Determination of the pressure at which Mg2AsBr (R3m) attains a target lattice parameter c

Calculations with PET-OMat-S in UPET were used to find the pressure that brings the lattice parameter c of Mg2AsBr (R3m) to 18.08 Å within 0.20 Å. Within this data set, the setting takes the values 0, 2, 4, 6 and 8 GPa only.

The first run, at 2 GPa, gives 20.09 Å. The result is too high. The side of the next step is fixed by the fact that pressure usually shortens the lattice parameters, and the run at 6 GPa gave 18.54 Å. A straight line through the last two runs reaches the target at about 7.2 GPa. The nearest available setting is 8 GPa, which gives 18.02 Å. With this result inside the tolerance, the search is complete. It required three runs.